This search goes through 11 crystals of space group I-4 that contain nitrogen to find one with a volume per atom of 13.85 Å³ within 0.20 Å³. The calculations use PET-OMAD-S in UPET 0.3.1, one crystal at a time. The following table lists the candidates together with their known mean atomic mass.

| candidate | mean atomic mass (u) |
|---|---|
| HfSi5N8 | 30.78 |
| AlGaIn2N4 | 47.80 |
| MgIn2GeN4 | 47.83 |
| TiSiGe2N4 | 34.66 |
| KLi3H8N4 | 7.75 |
| MgGa2GeN4 | 36.55 |
| Li3TlH8N4 | 18.08 |
| Al2GaInN4 | 36.82 |
| GaInSb2N4 | 60.51 |
| NaLiAsPN4 | 23.98 |
| Ga4As2PN | 59.21 |

In earlier results for crystals of space group I-4 that contain nitrogen, crystals with a higher mean atomic mass were mostly found to have a larger volume per atom. This is taken into account when selecting the next candidate. We start with MgGa2GeN4, which gives 11.55 Å³. That is below the target, so we choose AlGaIn2N4, whose mean atomic mass of 47.80 u is higher. It gives 13.01 Å³. Following a straight line through the last two results, the target should lie near a mean atomic mass of 54.27 u. The closest remaining candidate, Ga4As2PN at 59.21 u, gives 18.58 Å³. A straight line through the last two results places the target at a mean atomic mass of about 49.52 u. The closest remaining candidate is MgIn2GeN4 (47.83 u), which gives 13.52 Å³. The search was stopped after four runs. Its rule, together with the values obtained, points to a mean atomic mass somewhere between 47.83 u and 59.21 u, and no untried candidate lies there. The closest result was the one for MgIn2GeN4, which gave 13.52 Å³.